The share of Cu replaced by Pd giving a lattice parameter c of 6.178 Å ± 0.003 Å for Co2Cu (P2/m) is sought. Runs are made with PET-OMat-S in UPET 0.3.1. No settings other than 0, 8.33, 12.5 and 25 % can be run.

The search begins at 8.33 %, which gives 6.167 Å.

Result too low. A second setting, 25 %, is tested to fix the direction. It gives 6.205 Å.

A straight line through the last two runs reaches the target at about 13.2 %. The nearest available setting, 12.5 %, gives 6.177 Å.

This is within the tolerance, and the search ends.

All runs described above are listed below in the order in which they were carried out.

```
share replaced (%),c (Å)
8.33,6.167
25,6.205
12.5,6.177
```